Worked solution: matching the product of resistivity and mean free path of Cu (fcc) by choice of pressure

I search for the pressure at which the product of resistivity and mean free path of Cu (fcc) comes to 6.46 ×10⁻¹⁶ Ω m², accepting a deviation of 0.01 ×10⁻¹⁶ Ω m². Each run is a PBEsol calculation in the unnamed code. I can only carry out calculations at 0, 1.5, 3 and 4.5 GPa and at no other setting.

At 4.5 GPa I obtain 6.42 ×10⁻¹⁶ Ω m². I began with the setting at the end of the range. The value there is too low, so the remaining candidates all lie on one side, and I continue with 3 GPa, which gives 6.45 ×10⁻¹⁶ Ω m². I am now within the tolerance of the target and stop after two runs.